Which pressure gives SrPbBr4 (P4/nmm) a lattice parameter c of 11.1316 Å? A result within 0.0500 Å counts as a hit. Runs are made with r2SCAN+D3(BJ) in VASP. Settings in between cannot be run. The allowed settings are 0, 2, 4 and 8 GPa.

The first setting tried is 0 GPa. It yields 11.7958 Å. The result so far is too high. We know that pressure usually shortens the lattice parameters. So the next run uses 4 GPa. It gives 11.1337 Å. The value lies within the tolerance. We stop after two runs.